At what biaxial strain in the (001) plane does the mean nearest-neighbour distance of InAlN2 (Pmc2_1) reach 1.976 Å, to within 0.002 Å? We answer this with calculations using PBE in Quantum ESPRESSO. We can carry out runs at 0, +0.8, +1.6 and +2.4 % and at no other settings.

Starting at 0 %, we find 1.973 Å.

So far the value is too low. Physics gives a clear hint here: stretching a crystal usually moves its atoms apart. Following that hint, we move to +0.8 % and obtain 1.981 Å.

No available setting meets the tolerance. The neighbours 0 % and +0.8 % bracket 1.976 Å, yet both miss it by too much. The best we can offer is 0 %, which gives 1.973 Å. Interpolating linearly between them puts the target at roughly +0.30 %.